Of 13 crystals that contain iodine, one is sought whose band gap comes to 3.390 eV, within 0.100 eV. Each candidate is calculated in turn with LDA in GPAW. The crystal structures were relaxed with rVV10 beforehand. Known values of the mean atomic mass for all candidates:

| candidate | structure | mean atomic mass (u) |
|---|---|---|
| Ga2PI | P3m1 | 74.3 |
| SnH9C3I | P2_1/m | 20.8 |
| H3CI | P2_1/c | 28.4 |
| SnI2 | CdI2 type | 124.2 |
| CoI2 | C2/m | 104.2 |
| YPbAsI2 | P-6m2 | 125.0 |
| GeH9C3I | P2_1/m | 17.5 |
| PbBiAsI2 | P-6m2 | 149.0 |
| LuPbAsI2 | P-6m2 | 142.2 |
| Ge3SnI8 | R-3m | 112.6 |
| InPbAsI2 | P-6m2 | 130.1 |
| InBiI2Br4 | P1 | 112.2 |
| PbH9C3I | P2_1/m | 27.1 |

For crystals that contain iodine, earlier results link a higher mean atomic mass to a smaller band gap in most cases. The choice of the next candidate follows this trend.

Starting with CoI2, the result is 0.000 eV. To raise the result, a crystal with a lower mean atomic mass is taken: GeH9C3I (17.5 u). Its result is 3.812 eV. A linear estimate from the last two results points to a mean atomic mass of about 27.1 u. The closest remaining candidate is PbH9C3I, at 27.1 u, which gives 2.784 eV. A straight line through the two latest results gives about 21.4 u for the mean atomic mass. The nearest candidate left, SnH9C3I at 20.8 u, gives 3.396 eV. At 3.396 eV, SnH9C3I reaches the target of 3.390 eV, after four runs.